## Target volume per atom in crystals of three elements

The question is which of 10 crystals of three elements has a volume per atom of 17.18 Å³, within 0.30 Å³. The volume per atom is calculated with MACE-MPA-0 in MACE 0.3.16, one candidate after the other.

Candidates and their known mean atomic mass:

| candidate | structure | mean atomic mass (u) |
|---|---|---|
| MnAlCo2 | Heusler | 50 |
| NiRu3Si8 | Pm-3m | 49 |
| NbAlO4 | P2_1/c | 31 |
| Ba2HfO4 | I4/mmm | 74 |
| Si2Ge3Pb | P3m1 | 80 |
| TiMo3N4 | P6_3/mmc | 49 |
| LuAuO2 | P6_3/mmc | 101 |
| Sc2CO | P-6m2 | 29 |
| LaWO4 | Cmmm | 64 |
| Mg2Cd3O5 | I-4m2 | 47 |

Earlier results for crystals of three elements show that those with a higher mean atomic mass mostly have a larger volume per atom. This guides the choice.

First we calculate NbAlO4. The volume per atom is 9.66 Å³. This falls short. The next candidate, LaWO4, has a higher mean atomic mass of 64 u. Its result is 15.04 Å³. The result is below the target. Next is Si2Ge3Pb, whose mean atomic mass is higher, at 80 u. It gives 24.74 Å³. A straight line through the last two results points to a mean atomic mass of about 68 u. So Ba2HfO4, with 74 u, is next. This gives 17.16 Å³. This crystal meets the target of 17.18 Å³. The search ends here.